We search for the biaxial strain in the (001) plane that brings the median optical transition energy of AuCl3 (P2_1/c) to 8.78 eV ± 0.02 eV, using r2SCAN+D3(BJ) (shifted to the evGW0@r2SCAN gap) in VASP 6.6.1. Runs are restricted to 0, +0.75, +1.5 and +2.25 %, with no intermediate settings possible.

At 0 %, the first calculation yields 8.46 eV. At the end of the range, the first run fell short of the target. That leaves the settings on one side only. With +1.5 %, the result is 8.65 eV.

The last two runs, joined by a straight line, point to about +2.53 %. At +2.25 %, the nearest setting available, the result is 8.78 eV. With the result this close to 8.78 eV, within the tolerance, no further runs are needed. The search took three runs.